The question is which biaxial strain in the (001) plane brings the mean nearest-neighbour distance of HfMo3N4 (P2/m) to 2.1781 Å, within 0.0010 Å. Calculations with PBE in VASP answer it. The available settings are -3, -2, -1 and 0 %. No others can be run.

Run one is at -3 %. It gives 2.1692 Å. So far the result is too low. Since stretching a crystal usually moves its atoms apart, the next setting is -1 %. It gave 2.1860 Å. A straight line through the last two results points to roughly -1.9 %. The next run uses -2 %, the nearest setting. It yields 2.1774 Å. This meets the target of 2.1781 Å within the tolerance. The search stops after three runs.